The aim was to find the pressure at which ZnGeB4 (Pmmm) attained a density of 5.509 g/cm³ within 0.020 g/cm³. Calculations were performed with PBEsol in VASP 6.6.1. Only the settings 0, 3, 6 and 9 GPa were available for the calculations.

At 0 GPa, the initial run resulted in 5.288 g/cm³.

The next step followed from the fact that pressure raises the density. Given that the value so far was too low, 6 GPa was evaluated and produced 5.503 g/cm³. The target of 5.509 g/cm³ was thus met within the tolerance, and no further runs were made.